Using the chgnet package with CHGNet 0.3.0, we search for the pressure at which CsBiF4 (R-3m) has a volume per atom of 19.608 Å³, to within 0.100 Å³. Runs can be done at 0, 1.5, 3 and 6 GPa, but not at any setting in between or beyond.

Our starting point is 0 GPa, which gives 20.192 Å³.

The value we have is too high, and we know that pressure lowers the volume per atom. That points us to 1.5 GPa. This run gives 19.601 Å³.

That meets the target of 19.608 Å³. The search is complete after two runs.